## A search over the biaxial strain in the (001) plane for a target in-plane stress in NiCu4 (C2/m)

Here I looked for the biaxial strain in the (001) plane that gives NiCu4 (C2/m) an in-plane stress of -7.0 GPa, allowing a deviation of 0.5 GPa. All runs used PBE in VASP. Keep in mind that we can only run the calculations at -3, -1.5, +1.5 and +3 %, so the answer has to be one of those settings.

At +3 %, the starting point, the result is 4.0 GPa. The current result is too high, and more stretching needs more tensile stress. Putting those two together, the next setting to try was +1.5 %. It gave 2.4 GPa. Still not there, although the change went the right way. The next setting is -1.5 %, further on, and it gives -3.2 GPa. The last two points, joined by a straight line, hit the target at about -3.5 %. The nearest setting to that is -3 %, which comes out at -6.9 GPa. This is close enough to the target of -7.0 GPa, and the search ends after four runs.